Which of the 8 crystals that contain oxygen has a density of 3.0 g/cm³, within 0.1 g/cm³? We calculate the density of one candidate after another with MACE-MPA-0 in MACE.

What we know beforehand is the mean atomic mass of every candidate, listed here:

```
candidate	structure	mean atomic mass (u)
Cu8SeSO2	F-43m	54.3
CaRu2PbO6	Imm2	54.5
Dy2TaNbO8	P2	60.6
La2AlFeO6	P4/mmm	45.7
HfO2	P2_1/c	70.2
RbNaO	P4/nmm	41.5
AlGaAg2O4	P-6m2	47.1
CdCu3Sn2O8	Imm2	47.7
```

To decide which candidate to try, we rely on earlier results for crystals that contain oxygen, in which those with a higher mean atomic mass mostly also have a higher density.

We start with La2AlFeO6 and obtain a density of 6.5 g/cm³. Since the result is above the target, we turn to a crystal with a lower mean atomic mass, namely RbNaO (41.5 u). It gives 3.0 g/cm³. This is the crystal we were looking for, so the search ends here after two runs.